A search of films with (100) faces for a chosen ionisation energy

This entry searches 10 films with (100) faces for one whose ionisation energy is 5.603 eV to within 0.100 eV. Candidates are calculated one after another with PBE, using VASP. The geometries are taken from an earlier relaxation carried out with PBEsol.

Values of the band gap from earlier calculations are available for all candidates and are shown below.

| candidate | crystal structure | film | band gap (eV) |
|---|---|---|---|
| In3As2P(100) | Imm2 | 8.5 Å | 1.0 |
| Al5As2P3(100) | Imm2 | 7.9 Å | 1.3 |
| HgSO4(100) | Pmn2_1 | 9.8 Å | 1.5 |
| ZrHfSe4(100) | I-4m2 | 10.5 Å | 0.5 |
| Al3In2P5(100) | Imm2 | 8.0 Å | 1.5 |
| NbAlO4(100) | C2/m | 17.4 Å | 3.2 |
| MgZn4S5(100) | I-4 | 17.1 Å | 1.7 |
| Mg3H2Cl4(100) | I4/mmm | 14.6 Å | 4.0 |
| In2Te5(100) | I4/m | 12.0 Å | 1.0 |
| Mg2Si2SeO5(100) | – | 12 Å, Se at the surface | 0.8 |

The choice is guided by earlier results for films with (100) faces, in which the band gap and the ionisation energy mostly rise together.

Starting with Mg2Si2SeO5(100), the calculation gives 3.936 eV.

That is too low, so a crystal with a larger band gap is chosen next: MgZn4S5(100), whose band gap is 1.7 eV. It gives 6.010 eV.

To bring the result down, a crystal with a smaller band gap is needed, and Al5As2P3(100), with a band gap of 1.3 eV, gives 5.600 eV.

The value is close enough to the target of 5.603 eV, so the search ends with this crystal.